Exercise: at which biaxial strain in the (100) plane does the minimum optical phonon frequency of W2MoSi6 (C222) reach 134.81 cm⁻¹, within 1.00 cm⁻¹? We answer this with PET-OMAD-S calculations in UPET 0.3.1. Consider only -1.2, 0, +1.2 and +2.4 %, since runs at any other setting are not possible here.

At 0 %, the calculation yields 146.20 cm⁻¹. The first value lies above the target. A second run at −1.2 % is needed to find the direction, and it yields 147.77 cm⁻¹. Since the step increased the distance to the target, the next setting is +1.2 %, on the opposite side. It yields 138.65 cm⁻¹. Drawing a straight line through the last two results puts the target near +2.2 %. The closest setting available is +2.4 %. It gives 131.45 cm⁻¹. The settings +1.2 % and +2.4 % are neighbours, and the target 134.81 cm⁻¹ lies between their results, but neither result is within the tolerance. The closer of the two is +2.4 %, with 131.45 cm⁻¹. Linear interpolation between the two results reaches the target at about +1.8 %.